A mean nearest-neighbour distance of 2.05 Å, within 0.02 Å, is the target for a search among 8 crystals of three elements. The calculations use MACE-MPA-0+D3(BJ) in MACE 0.3.16, one candidate after another.

The table lists the known mean atomic mass of every candidate.

```
candidate	mean atomic mass (u)
MgZn2O3 (P3m1)	33.8
Ga3InO6 (R3)	42.0
Ga2CdO4 (spinel)	45.1
Ce3ZrO8 (P4/mmm)	53.3
ZnCdSe2 (R3m)	83.9
In2CdO4 (spinel)	58.0
Hg3TeS2 (C2)	132.2
GaInP2 (R3m)	61.6
```

For crystals of three elements, earlier results link a higher mean atomic mass to a larger mean nearest-neighbour distance in most cases. The choice of the next candidate follows this trend.

The calculation for Ce3ZrO8 comes first and yields 2.31 Å.

Too high, so the search moves to a lower mean atomic mass. The choice is MgZn2O3, with 33.8 u, which gives 1.98 Å.

By a linear estimate, the target lies at a mean atomic mass of about 37.9 u. The next candidate is Ga3InO6, nearest at 42.0 u, with a result of 1.96 Å.

This goes against the rule of thumb: the value for Ga3InO6 lies further from the target. Other factors besides the mean atomic mass play a part. To raise the result, a crystal with a higher mean atomic mass is taken: Ga2CdO4 (45.1 u). Its result is 2.04 Å.

This is the crystal that was looked for, and the search stops here.